Finding the biaxial strain in the (010) plane that gives ZrMoO5 (Pm) a wanted band gap

The aim is to find the biaxial strain in the (010) plane at which ZrMoO5 (Pm) has a band gap of 0.56 eV, to within 0.03 eV. Runs are made with PBEsol in VASP. The calculations are limited to -2, -1, 0, +1 and +2 %, and no other settings are possible.

Starting at 0 %, the value comes out as 0.69 eV. The result lies above the target. To find the direction, a second point is calculated at -2 %. It gives 0.46 eV. The linear estimate from the last two runs is about -1.1 %. The nearest setting that can be used is -1 %. It gives 0.56 eV. Since this lies within the tolerance, the setting is accepted and the search ends.